PtSi (Pnma): choosing the share of Si replaced by Ge to reach a target formation energy

This section describes a search: at which share of Si replaced by Ge does the formation energy of PtSi (Pnma) come to -0.506 eV/atom, within 0.010 eV/atom? The calculations were done with PBEsol, using VASP. We can run the calculation at 0, 25, 50, 75 and 100 %, and at no other setting.

Our starting point is 0 %, which gives -0.738 eV/atom. Since the first run, at the very edge of the range, fell short of the target, the search could only move one way. The run at 25 % followed and returned -0.675 eV/atom. Drawing a straight line through the last two results, we expect the target at about 92 %. The nearest setting we can use is 100 %, and it gives -0.505 eV/atom. That is close enough to the target of -0.506 eV/atom, and the search stops after three runs.

Below, the same runs are set out in a single table, in the order in which they were carried out.

```
share replaced (%)  formation energy (eV/atom)
0                                       -0.738
25                                      -0.675
100                                     -0.505
```